### Search among crystals that contain tantalum for a target band gap

To identify which of 8 crystals that contain tantalum had a band gap of 2.8 eV within 0.1 eV, the candidates were calculated individually with LDA in Quantum ESPRESSO 7.5. Before these calculations, the structures were relaxed with PBEsol.

The mean atomic mass of each candidate was already known and is listed in the following table.

```
candidate              mean atomic mass (u)
Sr2HfTaO6 (C2/m)                       63.1
Ta2MoCN2 (Amm2)                        83.0
Li2Ta2PbO7 (I4/mmm)                    57.9
TaAgO3 (R-3c)                          67.4
TaNb3AsP3 (Cm)                         78.4
HfTa2W2MoC6 (Pm)                       89.7
Sc2TaNbO8 (P2)                         41.0
Sr3TaIn3Si2O14 (P321)                  46.5
```

In earlier results for crystals that contain tantalum, crystals whose mean atomic mass was higher mostly had a smaller band gap. Candidates were chosen with this in mind.

1. The first calculation, for Ta2MoCN2, yielded 0.0 eV.
2. Being too low, the result led to the choice of Sr3TaIn3Si2O14, a crystal with a lower mean atomic mass of 46.5 u, which yielded 2.9 eV.

This crystal satisfied the requirement of 2.8 eV, and the search closed after two runs.